The goal is to find the biaxial strain in the (0001) plane at which the density of CdZnS2 (P3m1) comes to 4.46 g/cm³, give or take 0.01 g/cm³. The tool for this is PET-OMat-S+D3(BJ), run in UPET 0.3.1. Runs were possible at a fixed set of values, namely -2.4, -1.2, 0, +1.2 and +2.4 %.

The first run, at 0 %, gives 4.52 g/cm³. So far the value is too high. Physics tells us that stretching a crystal usually lowers its density. That points the search toward +2.4 %. The run there gives 4.39 g/cm³. A linear estimate from the last two runs puts the target near +1.1 %. We run at +1.2 %, the nearest setting. The result is 4.45 g/cm³. That is within the tolerance, so the search ends here.